Determination of the pressure at which ScAlO3 (I4/mcm) attains a target mean nearest-neighbour distance

It was to be determined at which pressure the mean nearest-neighbour distance of ScAlO3 (I4/mcm) comes to 1.8802 Å within 0.0010 Å. Calculations were performed with VASP at the PBEsol level. No runs can be carried out except at 0, 3, 6 and 12 GPa.

The first run, at 0 GPa, gave 1.9085 Å. So far the result is too high. It is known that pressure usually brings the atoms closer together. Accordingly, 3 GPa is chosen as the next setting, and 1.9010 Å is obtained. Drawing a straight line through the last two points yields about 11.3 GPa for the target. The next run was therefore performed at 12 GPa, giving 1.8808 Å. This lies within the tolerance, and the search is ended.